### GaInSbAs (R3m): the thickness of a film with (11-20) faces that gives a wanted ionisation energy

Using GPAW and PBEsol, we sought the thickness of a film with (11-20) faces at which the ionisation energy of GaInSbAs (R3m) comes to 4.76 eV, with a tolerance of 0.01 eV. The calculations are limited to 4.3, 6.5, 8.6 and 10.8 Å.

The first run, at 6.5 Å, gives 4.78 eV. That is too high, and one run does not show which way to go, so a second run follows at 10.8 Å. It gives 4.71 eV. With the target between the values at 6.5 Å and 10.8 Å, a run at 8.6 Å follows, giving 4.76 eV. The result is within tolerance, which ends the search after three runs.

The full sequence of runs is given below.

\begin{tabular}{lr}
\hline
thickness (Å) & ionisation energy (eV) \\
\hline
6.5 & 4.78 \\
10.8 & 4.71 \\
8.6 & 4.76 \\
\hline
\end{tabular}